The aim is to find the pressure at which the band gap of BP (zinc blende) comes to 1.29 eV, within 0.01 eV. Calculations with r2SCAN in VASP are used for this. Runs can be carried out at the following settings only: 0, 5, 10 and 20 GPa.

A first run is made at 0 GPa. It gives 1.44 eV. The first value, obtained at the extreme setting, exceeds the target. Only one side is left open, and the next run, with 5 GPa, gives 1.40 eV. By a linear estimate from the last two runs, the target lies near 18.7 GPa. The closest available setting, 20 GPa, gives 1.29 eV. This agrees with the target of 1.29 eV within the tolerance. The search stops.